For KCl (rock salt), the share of Cl replaced by F that brings the volume per atom to 28.28 Å³ within 0.60 Å³ was sought through calculations with PBEsol in VASP. The settings available for the runs are limited to 0, 25, 50, 75 and 100 %.

The first run, at 50 %, gave 25.69 Å³.

As the value was too low and the direction of change was not yet known, a second run was made at 25 %. It gave 28.28 Å³. With this, the target was reached to within the tolerance after two runs in total.